Among 13 crystals that contain nitrogen, the aim is to find one with a Young's modulus of 123.2 GPa, within 20.0 GPa. The Young's modulus is calculated with r2SCAN in the unnamed code, one candidate at a time. The starting point is the volume per atom of each candidate, taken from earlier calculations. The table lists them.

```
candidate,structure,volume per atom (Å³)
Ca6SiGeN2,Fm-3m,21.943
NbN,I4_1md,10.870
Cu3N,ReO3 type,13.575
Zr2TaC2N,P3m1,12.121
B6PN5,Cm,6.817
TaVN,P3m1,11.974
ScAl3N4,P-43m,11.383
Zr4CN3,Pm-3m,12.302
ZrHfNb2N4,P-6m2,11.202
ZrTi3N2,Amm2,13.233
HfNb2CN2,P-3m1,11.275
CrN,I4/mmm,8.950
MgHfN2,P3m1,12.422
```

Among crystals that contain nitrogen, a larger volume per atom mostly goes with a smaller value of the Young's modulus, according to earlier results. The search uses this relation.

ZrTi3N2 is calculated first. The result is 295.7 GPa. The target lies below this value. The next crystal should have a larger volume per atom, and Cu3N, at 13.575 Å³, is chosen. Its result is 111.5 GPa. This crystal meets the target of 123.2 GPa within the tolerance. Two runs were needed in total.